The question here is at which share of Zr replaced by W the volume per atom of ZrO2 (P2_1/c) reaches 11.11 Å³, within 0.07 Å³. I answer it with calculations using PBEsol in the unnamed code. Runs are possible only at the following settings: 0, 25, 50, 75 and 100 %.

The first run, at 50 %, gives 10.89 Å³. Too low so far. Since a single run gives no direction, a second one follows at 75 %, with 10.43 Å³.

The direction was wrong. On the other side, at 25 %, the value is 11.26 Å³. The target of 11.11 Å³ sits between the results for 25 % and 50 %, two neighbouring settings, and neither result is close enough. So the search stops here without a match. The closest run is 25 %, which gives 11.26 Å³. A straight line between the two results would cross the target at about 35 %.